## Searching crystals that contain indium for a given minimum direct gap

We search 12 crystals that contain indium for a minimum direct gap of 0.602 eV, within 0.060 eV. The calculations use LDA in GPAW 26.7.0. One candidate is done at a time. A relaxation with r2SCAN preceded these calculations. For each candidate the mean atomic mass is available in advance:

| candidate | structure | mean atomic mass (u) |
|---|---|---|
| Sc2InN3 | P-3m1 | 41.1 |
| AlIn3AsP3 | P3m1 | 67.4 |
| ScInO3 | R3m | 41.6 |
| AlInAsP | P3m1 | 61.9 |
| In2TeS | Pmn2_1 | 97.3 |
| Al3InO6 | Pm | 29.2 |
| GaInP2 | R3m | 61.6 |
| AlGaIn4N6 | P3 | 53.3 |
| AlGaIn2O6 | Cm | 42.2 |
| AlIn2SbP2 | Imm2 | 73.4 |
| In2O3 | R3m | 55.5 |
| In4GeO8 | C2/m | 50.8 |

Earlier results for crystals that contain indium show a trend. Those with a higher mean atomic mass mostly have a smaller minimum direct gap. This guides the choice.

For Sc2InN3, the first candidate, the calculation gives 2.001 eV. The result is above the target. So the next pick is AlIn2SbP2, with a higher mean atomic mass of 73.4 u. It gives 0.152 eV. From the last two results, a straight line gives a mean atomic mass of about 65.5 u. The candidate AlIn3AsP3, at 67.4 u, is nearest. It gives 0.408 eV. By a linear estimate the target lies at a mean atomic mass near 62.9 u. Among those left, AlInAsP is closest (61.9 u). Its result: 0.584 eV. The tolerance is met, so this is the crystal we wanted.